The question is which of 11 crystals of space group P4mm has a maximum zone-centre phonon frequency without LO shift of 551 cm⁻¹, within 20 cm⁻¹. We calculate the maximum zone-centre phonon frequency without LO shift with SevenNet-0+D3(BJ) in SevenNet, one candidate at a time. To guide the choice, the table gives the mean atomic mass of every candidate, which we already have.

\begin{tabular}{lr}
\hline
candidate & mean atomic mass (u) \\
\hline
ZrPbI2O2 & 97.37 \\
SrTaNO2 & 62.91 \\
BaCaTi2O6 & 36.91 \\
BaZrI2O2 & 85.73 \\
SrCa2SnF8 & 36.54 \\
BaTiO3 & 46.64 \\
MgPbO2 & 65.88 \\
PrBiSe2Cl2 & 96.46 \\
KNbSb2O6 & 47.15 \\
MgSn5O6 & 59.49 \\
LaBiI2O2 & 105.61 \\
\hline
\end{tabular}

For crystals of space group P4mm, previous results suggest that the mean atomic mass and the maximum zone-centre phonon frequency without LO shift tend to move in opposite directions: a higher mean atomic mass mostly means a lower maximum zone-centre phonon frequency without LO shift. The search makes use of this.

1. The first candidate is ZrPbI2O2, and its maximum zone-centre phonon frequency without LO shift comes out as 433 cm⁻¹.
2. The target lies higher, so we went to a crystal with a lower mean atomic mass: BaZrI2O2, at 85.73 u, which gives 464 cm⁻¹.
3. A linear estimate from the two most recent results gives a mean atomic mass of about 53.06 u. The nearest remaining crystal is KNbSb2O6, with 47.15 u, and it gives 836 cm⁻¹.
4. That is too high, so the next candidate should have a higher mean atomic mass. We chose SrTaNO2, whose mean atomic mass is 62.91 u, and it gives 638 cm⁻¹.
5. A straight line through the last two results puts the target at a mean atomic mass of about 69.83 u. Of the remaining candidates, MgPbO2 (65.88 u) comes nearest, and it gives 542 cm⁻¹.

This crystal is the one we were looking for, so the search stops here.